This section searches 11 crystals that contain carbon for a Young's modulus of 68.5 GPa, with a tolerance of 10.0 GPa. Each candidate is calculated in turn with SevenNet-l3i5 using SevenNet.

Earlier calculations provide the formation energy for all candidates. These values are collected below.

| candidate | structure | formation energy (eV/atom) |
|---|---|---|
| TiTa2CN2 | Cm | -0.8972 |
| HfTi3CN3 | P4mm | -1.5765 |
| Si16GeC3 | P1 | 0.1444 |
| Ta3VCN3 | P3m1 | -0.8678 |
| Ti3Mo3Si2C4 | P3m1 | -0.5388 |
| Ti3NbAl2C2 | P-3m1 | -0.7289 |
| Hf3CN2 | Immm | -1.5742 |
| Ta4VC5 | R-3m | -0.5879 |
| Ta3VC4 | Cmmm | -0.5718 |
| TiRuCN | P4/mmm | -0.1820 |
| Tl2CO | P3m1 | 0.5432 |

For crystals that contain carbon, earlier results indicate that the formation energy and the Young's modulus mostly move in opposite directions: a higher formation energy tends to accompany a smaller value of Young's modulus. The choice of candidates follows this. First, HfTi3CN3 is calculated, giving a Young's modulus of 379.7 GPa. The result lies above the target. The search therefore moves to Si16GeC3, whose formation energy is higher at 0.1444 eV/atom, and obtains 115.3 GPa. A straight line through the last two results places the target at a formation energy of about 0.4490 eV/atom. Of the remaining candidates, Tl2CO comes closest with 0.5432 eV/atom, and it gives 67.4 GPa. This crystal fulfils the condition, which concludes the search.